**Solving for biaxial strain in the (001) plane: the in-plane stress of Si3GeO8 (C2)**

The task: find the biaxial strain in the (001) plane at which Si3GeO8 (C2) has an in-plane stress of -0.545 GPa, to within 0.090 GPa. We compute with rigid-ion Morse in LAMMPS. The set of possible settings consists of -2.4, -1.2, +1.2 and +2.4 % and nothing in between.

The first run, at -2.4 %, gives -1.285 GPa. We know that more stretching needs more tensile stress. With the current value too low, this points to +1.2 %, which yields 0.389 GPa. Through the last two results, a straight line hits the target near -0.8 %. At -1.2 %, the nearest setting we can use, we get -0.572 GPa. That is close enough to the target -0.545 GPa, and the search ends. It takes three runs in total.